The task is to determine the biaxial strain in the (0001) plane at which the volume per atom of AlCuO2 (P6_3/mmc) reaches 10.21 Å³, within 0.03 Å³. This is addressed by calculations with PBEsol+D3 in SIESTA 5.4.2. Only the following settings can be evaluated: -1.2, 0, +1.2 and +2.4 %.

The first run, at 0 %, gives 9.79 Å³.

The value so far is too low. Since stretching a crystal usually gives it more volume, the next run uses +1.2 %, which gives 9.99 Å³.

A linear estimate from the last two runs places the target near +2.5 %. The run is therefore made at +2.4 %, the closest available setting, and gives 10.19 Å³.

This satisfies the tolerance, and the search is concluded.